## Volume per atom of TiMoN2 (P3m1) as a function of biaxial strain in the (0001) plane, and where it meets the target

The question here is at which biaxial strain in the (0001) plane the volume per atom of TiMoN2 (P3m1) reaches 9.948 Å³, within 0.020 Å³. I answered it with PET-OMat-S calculations in UPET. I should say that runs are possible at -1.2, 0, +1.2 and +2.4 % and at nothing in between.

The first run was at +2.4 %, with a result of 10.258 Å³.

Up to now the value is too high. It is known that stretching a crystal usually gives it more volume. Following that, the search moves on to 0 %, where the result is 9.950 Å³. This result is close enough to 9.948 Å³, so no further runs are needed. The search took two runs in total.